We searched for the share of Ga replaced by In at which the lattice parameter b of Al2Ga3N5 (Cm) equals 3.26 Å to within 0.01 Å. All runs used PBEsol as implemented in VASP. The calculations are limited to 0, 33.3, 66.7 and 100 %.

The initial run at 0 % resulted in 3.15 Å.
The search began at an extreme setting. That run gave a value below the target. All remaining candidates therefore lie on one side. The next run, at 33.3 %, gives 3.21 Å.
Drawing a straight line through the last two results gives about 61 % for the target. The closest setting available, 66.7 %, gave 3.26 Å.
This meets the tolerance. In total, the search required three runs.